# Matching a wanted formation energy among crystals that contain tellurium

Among 12 crystals that contain tellurium, one is sought whose formation energy is -0.9680 eV/atom, within 0.0300 eV/atom. Each candidate is calculated in turn, using PET-OMAD-S in UPET.

The mean atomic mass is already known for all candidates. It is given in the table below.

| candidate | structure | mean atomic mass (u) |
|---|---|---|
| HgPbTe2 | R-3m | 165.7 |
| SnPb3Te2Se2 | Pm | 144.2 |
| Zn4Cd6TeSe3S6 | P1 | 74.6 |
| Hg5TeSe4 | I-4m2 | 144.6 |
| Zn5Te2SeS2 | I-4m2 | 72.5 |
| Pb3Te2S | P-3m1 | 151.5 |
| MgCdHgTe3 | Imm2 | 120.0 |
| YAgTe2 | P-42_1m | 113.0 |
| NaLi3Te2 | Pn-3m | 49.8 |
| MgCd3Te2Se2 | Pm | 96.8 |
| In3Te2S | P-3m1 | 105.3 |
| SnPb4TeSe4 | R3m | 139.1 |

The choice is guided by earlier results. For crystals that contain tellurium, those with a higher mean atomic mass mostly show a higher formation energy.

1. The search begins with Hg5TeSe4, which gives -0.1824 eV/atom.
2. The result is too high. The next candidate is NaLi3Te2, with a lower mean atomic mass of 49.8 u. It gives -0.9530 eV/atom.

The value is close enough to -0.9680 eV/atom. This crystal is therefore the answer.